Screening crystals of space group P-43m for a wanted value of the Young's modulus

Which of 14 crystals of space group P-43m has a Young's modulus of 56.0 GPa, within 9.0 GPa? The Young's modulus is calculated for one candidate at a time with PBEsol in VASP.

The table below summarises the mean nearest-neighbour distance for each candidate, taken from earlier calculations.

<table>
<tr><th>candidate</th><th>mean nearest-neighbour distance (Å)</th></tr>
<tr><td>Ti4Ni4Si3Ge</td><td>2.3873</td></tr>
<tr><td>Nb4Co4Sn3Pb</td><td>2.5512</td></tr>
<tr><td>Mg3PbSe4</td><td>2.6321</td></tr>
<tr><td>Zn3HgTe4</td><td>2.6589</td></tr>
<tr><td>Rb4ZrSe4</td><td>2.9438</td></tr>
<tr><td>Cu4ICl3</td><td>2.3401</td></tr>
<tr><td>V4Co4Si3Ge</td><td>2.3221</td></tr>
<tr><td>Na3CaYSe4</td><td>2.7920</td></tr>
<tr><td>Rb4TiSe4</td><td>2.8458</td></tr>
<tr><td>Rb4HfSe4</td><td>2.9298</td></tr>
<tr><td>Na7LiS4</td><td>2.7522</td></tr>
<tr><td>In3BSb4</td><td>2.5244</td></tr>
<tr><td>RbK3Na4Te4</td><td>3.3474</td></tr>
<tr><td>Zn4SeO3</td><td>2.0601</td></tr>
</table>

Among crystals of space group P-43m, a larger mean nearest-neighbour distance has mostly gone together with a lower Young's modulus in earlier results. The search uses this as a guide. The first run is for Rb4TiSe4 and gives 19.5 GPa. Because the last result falls short of the target, Na7LiS4 is taken next for its smaller mean nearest-neighbour distance of 2.7522 Å. Its result is 43.1 GPa. Joining the last two results by a straight line gives a mean nearest-neighbour distance of roughly 2.7010 Å for the target. The nearest candidate left is Zn3HgTe4 (2.6589 Å), and it gives 53.6 GPa. With this the search is complete. This crystal meets the target of 56.0 GPa within the tolerance.